**The biaxial strain in the (111) plane required for a chosen volume per atom in CaTe (rock salt)**

The problem is to find the biaxial strain in the (111) plane at which the volume per atom of CaTe (rock salt) reaches 31.823 Å³, within 0.060 Å³. Calculations with TPSS in VASP are used to answer it. The admissible settings for a run are -3, -2, -1 and 0 %. No other values can be treated.

We begin at 0 %, which yields 32.576 Å³. Because stretching a crystal usually gives it more volume, a result that is too high tells us on which side of the current setting to look. The next run uses -2 % and yields 31.802 Å³. The result is within the tolerance, so the target of 31.823 Å³ is met and no further runs are needed.